Using PBE in GPAW 26.7.0, we calculate the electron affinity of 11 films with (001) faces one at a time until one reaches 3.8 eV, within 0.1 eV.

Each candidate's band gap is known from earlier calculations. These values are shown below.

```
candidate,crystal structure,film,band gap (eV)
Ba2PbO4(001),I4/mmm,13.4 Å,1.45
SiO2(001),P4_32_12,5.3 Å,3.40
SnSe2(001),Fd-3m,11.1 Å,0.26
MgO(001),rock salt,4.2 Å,3.31
Ge5S2O8(001),–,"9 Å, S at the surface",1.50
RbBH4(001),F-43m,10.4 Å,5.61
GeO2(001),C2/m,19.2 Å,1.45
NaMnF4(001),P2_1/c,8.4 Å,1.62
AlN(001),rock salt,6.1 Å,3.14
MgHf2O5(001),Cmcm,10.5 Å,3.54
CsAlBr4(001),Pnma,5.1 Å,4.46
```

Within films with (001) faces, earlier results link a larger band gap to a smaller electron affinity in most cases, which offers a guide for the search.

Starting with SnSe2(001), we obtain an electron affinity of 5.4 eV. This is too high, so a crystal with a larger band gap is chosen next: NaMnF4(001), with a band gap of 1.62 eV. It gives 5.0 eV. Being above the target, this result leads us to AlN(001), which has a larger band gap of 3.14 eV. The calculation returns 1.8 eV. Taken together, the results so far and the rule that guided the search place the wanted crystal at a band gap between 1.62 eV and 3.14 eV. None of the untried candidates falls in that range, so the search ends here without a match. The closest result came from NaMnF4(001), with 5.0 eV.